# Finding a wanted minimum optical phonon frequency among crystals of space group P3m1

This section searches 12 crystals of space group P3m1 for a crystal with a minimum optical phonon frequency of 39.5 cm⁻¹, allowing a deviation of 5.0 cm⁻¹. Calculations with PBEsol in VASP 6.6.1 are carried out for one candidate after another. Earlier calculations give the volume per atom of each candidate, as listed in the following table.

| candidate | volume per atom (Å³) |
|---|---|
| TiTaN | 12.604 |
| TiNbC | 13.202 |
| SrGaSiH | 18.084 |
| TaNbGe | 17.749 |
| CuAsS2 | 17.716 |
| HfMoSi | 17.307 |
| CuAgSn2 | 20.162 |
| GaIn3N4 | 14.465 |
| Hg2TeSe | 31.819 |
| Al4Sb2AsP | 25.320 |
| AlGaIn4N6 | 13.940 |
| NiRh2Ru | 12.808 |

Among crystals of space group P3m1, a larger volume per atom has mostly gone with a lower minimum optical phonon frequency in earlier results, and the search makes use of this.

1. The calculation for HfMoSi, the first candidate, gives 127.8 cm⁻¹.
2. Since the result is above the target, a crystal with a larger volume per atom is chosen next. This is Al4Sb2AsP, whose volume per atom is 25.320 Å³, and its result is 39.0 cm⁻¹.

This crystal meets the target of 39.5 cm⁻¹ within the tolerance, and the search ends after two runs.